How the biaxial strain in the (010) plane can be chosen to give TaWMo2S8 (Imm2) a required volume per atom

The task is to find the biaxial strain in the (010) plane at which TaWMo2S8 (Imm2) has a volume per atom of 19.34 Å³, allowing a deviation of 0.06 Å³. To do so, we perform calculations with r2SCAN+D3(BJ) in the unnamed code. Only the settings 0, +1.2, +2.4 and +3.6 % are available for the calculations.

To begin with, we try 0 %, and the result is 18.23 Å³. The current value is too low. From physics we expect the following: stretching a crystal usually gives it more volume. Following this, we continue with +2.4 % and obtain 18.98 Å³. A linear estimate from the last two runs places the target near +3.6 %. The closest setting we can use is +3.6 %, and there the result is 19.37 Å³. This lies within the tolerance, and we stop the search at this point.